# Finding the share of Li replaced by Na that gives LiCoO2 (R-3m) a set lattice parameter a

The task: find the share of Li replaced by Na that gives LiCoO2 (R-3m) a lattice parameter a of 2.8316 Å, within 0.0060 Å. We calculate with PBEsol in VASP. Only a fixed set of settings is available: 0, 33.3, 66.7 and 100 %.

We start at 0 %. The result is 2.8152 Å. With the first run placed at the extreme end of the range and its result too low, the search could only move in one direction. 66.7 % was therefore tried next, giving 2.8709 Å. A straight line through the last two runs reaches the target at about 20 %. The nearest available setting is 33.3 %. It gives 2.8468 Å. The target of 2.8316 Å sits between the results of 0 % and 33.3 %, two adjacent settings. Neither is close enough. So the search stops here. The nearer one is 33.3 %, which gives 2.8468 Å. A straight line between them meets the target at about 17 %.

Read the table from top to bottom to follow the runs as they happened.

| share replaced (%) | a (Å) |
|---|---|
| 0 | 2.8152 |
| 66.7 | 2.8709 |
| 33.3 | 2.8468 |